# Finding a crystal with a target minimum direct gap among crystals of space group P3m1

Out of 14 crystals of space group P3m1, which one has a minimum direct gap of 0.32 eV, to within 0.08 eV? I calculated the candidates one by one with PBE in GPAW 26.7.0. The atomic positions and cell shapes were taken from a prior PBEsol relaxation. For each candidate, the known mean atomic mass is given in the following table.

```json
[
  {"candidate": "Zn5HgTe4Se2", "mean atomic mass (u)": 99.65},
  {"candidate": "Sc2GaBN4", "mean atomic mass (u)": 28.31},
  {"candidate": "Y2GaN3", "mean atomic mass (u)": 48.26},
  {"candidate": "GePb2Te2S", "mean atomic mass (u)": 129.05},
  {"candidate": "MgHgSe2", "mean atomic mass (u)": 95.71},
  {"candidate": "ScAlInN3", "mean atomic mass (u)": 38.13},
  {"candidate": "Zn4SiGeO8", "mean atomic mass (u)": 35.02},
  {"candidate": "Zn3Pb3SeS5", "mean atomic mass (u)": 88.08},
  {"candidate": "Cd4Te3Se", "mean atomic mass (u)": 113.93},
  {"candidate": "Mg3HgTe2S2", "mean atomic mass (u)": 74.10},
  {"candidate": "Al2GaInN4", "mean atomic mass (u)": 36.82},
  {"candidate": "Zn2CdSeS2", "mean atomic mass (u)": 64.38},
  {"candidate": "Li2BrCl", "mean atomic mass (u)": 32.31},
  {"candidate": "Ga4InBN6", "mean atomic mass (u)": 40.71}
]
```

To choose the next candidate, it helps that for crystals of space group P3m1 a higher mean atomic mass has mostly gone with a smaller minimum direct gap in earlier results.

First up is Zn4SiGeO8, and its minimum direct gap is 2.01 eV. That is too high, so the next candidate should have a higher mean atomic mass: Mg3HgTe2S2, with 74.10 u. It gives 0.28 eV. So Mg3HgTe2S2 is the answer, with 0.28 eV. In total this needed two runs.